Biaxial strain in the (100) plane as a handle on the strain normal to the plane of CaBr2 (Pnnm)

The goal is to find the biaxial strain in the (100) plane at which the strain normal to the plane for CaBr2 (Pnnm) comes to -1.2 %, within 0.3 %. I ran PBEsol calculations in VASP 6.6.1 at several settings. Runs are limited to -2.4, -1.2, +1.2 and +2.4 %, and no other settings are available.

At -2.4 %, the first calculation comes out at 2.7 %. The current value is too high, and a crystal that is stretched in a plane usually gets thinner across it. That makes -1.2 % the sensible next step. It gave 1.4 %. Drawing a straight line through the last two results puts the target at roughly +1.2 %. The closest available setting, +1.2 %, gives -1.4 %. This one is inside the tolerance, which ends the search.